Memo: share of Os replaced by Ni needed to reach a target density for AlOs (CsCl type)

Question: at which share of Os replaced by Ni does the density of AlOs (CsCl type) reach 5.9 g/cm³, within 0.4 g/cm³? Calculations with vdW-DF-C09 in SIESTA 5.4.2 are used to answer it. Only the following settings can be checked: 0, 25, 50, 75 and 100 %.

At 50 %, the starting point, the result is 9.8 g/cm³. A second point is needed to find the direction, as the value is too high. At 0 % it is 13.3 g/cm³. The last step went the wrong way, so 100 %, on the other side, is next. It gives 6.0 g/cm³. That is within tolerance of the target, so the search stops here.